At what shear strain between [100] and [001] does the mean nearest-neighbour distance of HfCoNiSi2 (I-4m2) reach 2.352 Å, to within 0.001 Å? We answer this with calculations using PBEsol in VASP 6.6.1. We are restricted to the settings 0, +0.75, +1.5 and +2.25 %, since runs are possible at these and at no others.

At 0 % the calculation gives 2.356 Å.

The opening run, at an extreme setting, gave too high a value. That leaves settings on a single side. Next is +1.5 %, with a result of 2.348 Å.

A straight line through the last two runs reaches the target at about +0.75 %. The nearest available setting is +0.75 %, which gives 2.352 Å.

The run at +0.75 %, giving 2.352 Å, satisfies the condition, and the search ends after three runs.